## Tuning the volume per atom of Cu2AuI3 (P3m1) by strain along [11-20] under uniaxial stress

Target: a volume per atom of 30.21 Å³ for Cu2AuI3 (P3m1), within 0.02 Å³. I vary the strain along [11-20] under uniaxial stress and calculate with PET-OMat-S, using UPET. The available settings are -2.4, -1.2, 0, +1.2 and +2.4 %, and nothing in between.

I begin with -2.4 % and get 29.78 Å³. Current result: too low. Because stretching a crystal usually gives it more volume, the next setting is 0 %. It gives 30.01 Å³. Drawing a straight line through the last two results, I expect the target at about +2.1 %. At +2.4 %, the nearest setting, the result is 30.21 Å³. That meets the target: +2.4 %, with 30.21 Å³.

All runs described above are listed below in the order I made them.

```
strain (%)  volume per atom (Å³)
-2.4                       29.78
0                          30.01
2.4                        30.21
```